### Matching a wanted density across crystals of four elements

Which of 15 crystals of four elements has a density of 4.7 g/cm³, within 0.2 g/cm³? The density is calculated with MS2 in VASP 6.6.1, one candidate at a time. Known values of the mean atomic mass for the candidates are listed here.

| candidate | mean atomic mass (u) |
|---|---|
| Sr2HfSnO6 (C2/m) | 57 |
| TiNbPb2O6 (Pmm2) | 65 |
| KNdMgHg (F-43m) | 102 |
| TiNbSiC (R3m) | 45 |
| K4TaNb3S12 (R3m) | 50 |
| K3NaTe2O6 (P-3) | 41 |
| KAs4IO6 (P6/mmm) | 47 |
| Sr6SnPbO2 (Fm-3m) | 88 |
| CsLuC2O6 (C2/c) | 43 |
| Hg5Te2Se2S (Imm2) | 145 |
| AlGaSbP (Pmm2) | 62 |
| K2InBO4 (F-43m) | 33 |
| BaSn2PbO6 (P4/mmm) | 68 |
| TaAlSn2O6 (P4/mmm) | 54 |
| InGaZnO4 (R3m) | 45 |

Earlier results hold a useful trend for crystals of four elements. Their densities mostly rise with their mean atomic masses, so a higher mean atomic mass points to a higher density, and this guides the choice.

We start with TiNbSiC and obtain 5.6 g/cm³.

This is too high, so the next candidate has a lower mean atomic mass: K3NaTe2O6, at 41 u. It gives 3.7 g/cm³.

Too low, so we move to a higher mean atomic mass. For CsLuC2O6, with 43 u, the result is 4.7 g/cm³.

That meets the tolerance. The search ends here after three runs.